The question is at which strain along [1-100] under uniaxial stress the density of Te (P3_121) reaches 6.701 g/cm³, within 0.005 g/cm³. I answer it with LDA calculations in SIESTA. Keep in mind that the setup allows -2, -1, 0, +1 and +2 % and nothing else.

The first run, at 0 %, gives 6.659 g/cm³.

At this point the result is too low, and stretching a crystal usually lowers its density. That points to -2 %, and the run there gives 6.713 g/cm³.

Since the runs at -2 % and 0 % bracket the target, I run -1 % in between and get 6.686 g/cm³.

Although 6.701 g/cm³ falls between the results for the neighbouring settings -2 % and -1 %, neither of them comes within the tolerance, so the search ends without a match. Of the two, -2 % comes closest with 6.713 g/cm³, and interpolating linearly between them puts the target near -1.6 %.